# Search among crystals that contain nickel for a target bulk modulus

To identify which of 15 crystals that contain nickel had a bulk modulus of 149.73 GPa within 4.00 GPa, the candidates were calculated individually with PET-OMat-S in UPET. For each candidate, the volume per atom obtained in earlier calculations is listed in the table that follows.

| candidate | volume per atom (Å³) |
|---|---|
| MnFeNi2Ge2 (P-3m1) | 12.3 |
| MnFe2Co2Ni7 (Pmmm) | 11.1 |
| NiPdSn2 (Pmc2_1) | 18.5 |
| NiIr2RuSi8 (Pmmm) | 15.0 |
| Ni3RuSi3Ge (Pm) | 12.9 |
| Ni2Pd2SiGe3 (Pm) | 14.8 |
| CaHfNi10 (P6/mmm) | 13.1 |
| InNi (CsCl type) | 15.6 |
| Al2InNi (P2/m) | 16.8 |
| ErY3Ni4Sb4 (P-43m) | 21.3 |
| ZnFeNiAg (Pmm2) | 13.6 |
| FeNi6Pt (R-3m) | 11.6 |
| NiSi (P2_13) | 11.4 |
| V3Co4NiSi4 (Pm) | 11.9 |
| FeCo8Ni3 (P-31m) | 10.9 |

In earlier results for crystals that contain nickel, crystals whose volume per atom was larger mostly had a lower bulk modulus. Candidates were chosen with this in mind.

V3Co4NiSi4 was calculated first, and its bulk modulus was found to be 195.01 GPa. Being too high, the result led to the choice of InNi, a crystal with a larger volume per atom of 15.6 Å³, which yielded 113.07 GPa. A straight line through the last two results put the target at a volume per atom of about 13.9 Å³. Of the candidates left, ZnFeNiAg came nearest, at 13.6 Å³, and it gave 124.23 GPa. The value lay below the target, so the search moved to a smaller volume per atom. For Ni3RuSi3Ge, with 12.9 Å³, the calculation gave 172.09 GPa. A linear estimate based on the last two results gave a volume per atom of about 13.2 Å³. The candidate CaHfNi10, with 13.1 Å³, was closest and resulted in 156.52 GPa. After five runs, the search was closed without a result. The rule that guided it, applied to the values already obtained, called for a volume per atom between 13.1 Å³ and 13.6 Å³. No candidate that remained untried fell within these bounds, and the nearest value found was 156.52 GPa, for CaHfNi10.